Target for Ba4Zr3SnO12 (P4/mmm): density of 6.587 g/cm³, tolerance 0.020 g/cm³. The setting varied is biaxial strain in the (001) plane. Calculations use r2SCAN in the unnamed plane-wave code. We can compute at -2, -1, 0, +1 and +2 %, and at no setting in between.

At 0 % the result is 6.410 g/cm³.

As stretching a crystal usually lowers its density, a value that is too low calls for a step toward -1 %. That run gives 6.503 g/cm³.

Drawing a line through the last two results gives about -1.9 %. At -2 % the result is 6.596 g/cm³.

Close enough to the target of 6.587 g/cm³. Search finished.